The goal is to find which of 11 crystals that contain barium has an electronic permittivity of 3.26, within 0.10. The electronic permittivity is calculated with PBE in Quantum ESPRESSO, one candidate at a time. For each candidate, the band gap is already known from earlier work. The table shows these values.

```
candidate          band gap (eV)
Ba2CaMoO6 (Fm-3m)          2.108
BaSnF6 (R-3)               5.573
Ba2YNbO6 (Fm-3m)           3.015
BaZrO3 (I4/mcm)            3.174
BaBrF (P4/nmm)             4.868
BaO (rock salt)            2.138
BaC2 (I4/mmm)              1.625
BaTiO3 (P4mm)              1.821
Ba2CaWO6 (I4/m)            2.938
BaBr2 (fluorite)           4.537
Ba3CaF8 (Pm-3m)            5.978
```

Earlier results for crystals that contain barium show a trend. Those with a larger band gap mostly have a lower electronic permittivity. We use this to guide the choice.

First, Ba2YNbO6 is calculated. The result is 4.80. The value lies above the target. A crystal with a larger band gap is therefore next. This is BaBrF, at 4.868 eV. The result is 3.19. The result lies within the tolerance. This crystal is the answer, found after two runs.